In this exercise, the density of 13 crystals that contain tungsten is calculated one at a time with MACE-MPA-0 in MACE until one comes within 0.300 g/cm³ of 5.959 g/cm³. The mean atomic mass of each candidate is already known and is listed below:

```
candidate       structure  mean atomic mass (u)
Cr7W6                R-3m                   113
TaW3           Cu3Au type                   183
Mg2ZnCdW4O16           C2                    51
ZrW2          cubic Laves                   153
ZrWC2                Pmm2                    75
TiAlWC             P6_3mc                    68
HfWCN                 R3m                    97
WSiGe                Cmcm                    95
CrWMo2B16             P-1                    30
CoWSi2             P4/mmm                    75
WP                   Pnma                   107
Nb2WCN2             P-6m2                    68
WMoB2               I-4m2                    75
```

To pick the next candidate, we use a trend seen in earlier results for crystals that contain tungsten: a higher mean atomic mass mostly comes with a higher density.

As a first candidate, Cr7W6 gives 13.799 g/cm³. Too high. A lower mean atomic mass is needed, so CrWMo2B16 (30 u) is next, giving 5.972 g/cm³. This crystal matches the target of 5.959 g/cm³ within the tolerance, so it is the one we were looking for.